**Reaching a target lattice thermal conductivity at 300 K in BaF2 (fluorite) through the pressure**

The question is at which pressure the lattice thermal conductivity at 300 K of BaF2 (fluorite) reaches 10.55 W/(m K), within 0.70 W/(m K). I answered it with PBEsol calculations in VASP 6.6.1. Only 0, 2, 4, 6 and 8 GPa are available as settings for the runs.

At 0 GPa, the first calculation gives 6.66 W/(m K).

The first result, taken at the outermost setting, was under the target. The search can only move one way from there, so 4 GPa followed, giving 13.94 W/(m K).

Linearly, the last two runs point to about 2.1 GPa. The nearest setting is 2 GPa, and the calculation there gives 10.15 W/(m K).

That result is within the tolerance of the target, which ends the search.